For Bi3SbTe6 (single layer), the question is which biaxial strain in its plane gives a band gap of 0.66 eV, to within 0.01 eV. It is answered with LDA calculations in GPAW. The crystal structures had been relaxed beforehand with PBEsol. No settings other than 0, +0.5, +1 and +2 % are available for calculation.

At 0 %, the first result is 0.86 eV.

The search began at one end of the range, where the value came out too high. Moving to the only side left, +0.5 % gives 0.82 eV.

A linear estimate from the last two runs puts the target near +2.50 %. The closest setting available, +2 %, gives 0.66 eV.

That meets the target of 0.66 eV within the tolerance, and the search stops after three runs.